The aim is to identify, among 10 crystals of space group P3m1, a crystal with a minimum optical phonon frequency within 4 cm⁻¹ of 36 cm⁻¹. The minimum optical phonon frequency is obtained with PBE in VASP 6.6.1 for a single candidate at a time.

Listed below is the volume per atom of each candidate, as found in earlier calculations.

| candidate | volume per atom (Å³) |
|---|---|
| ZrTaC | 15.40 |
| TiAlCu | 15.00 |
| Al3PN2 | 13.47 |
| AlCuO2 | 11.44 |
| Ga2InSbP2 | 25.66 |
| Mg2ZnTe2S | 29.22 |
| LaLuO3 | 14.71 |
| CdHg2Te2S | 33.13 |
| ScInAsN | 20.88 |
| TiWN | 12.28 |

The selection is guided by a trend found earlier for crystals of space group P3m1: those with a larger volume per atom tend to have a lower minimum optical phonon frequency. Starting with TiWN, one obtains a minimum optical phonon frequency of 163 cm⁻¹. Being too high, this result points to a crystal with a larger volume per atom. The choice falls on CdHg2Te2S (33.13 Å³), which yields 18 cm⁻¹. A straight line through the preceding two results points to a volume per atom of about 30.54 Å³. The candidate nearest this value is Mg2ZnTe2S (29.22 Å³), for which 34 cm⁻¹ is obtained. This crystal is the one sought, and the search concludes after three runs.